Calculations with PBEsol in CP2K 2026.2 are used to find the share of Ge replaced by Hf at which the mean nearest-neighbour distance of Ge3SnO8 (P2) is 1.907 Å, within 0.006 Å. Runs can be performed at 0, 33.3, 66.7 and 100 % and at no other settings.

A first calculation at 33.3 % gives 1.940 Å. The first result lies above the target, but the direction in which to proceed cannot be inferred from one run. At 100 %, the value is 2.026 Å. A straight line through the last two runs reaches the target at about 8 %. The nearest available setting, 0 %, gives 1.908 Å. The result is within the tolerance, so the search is complete after three runs.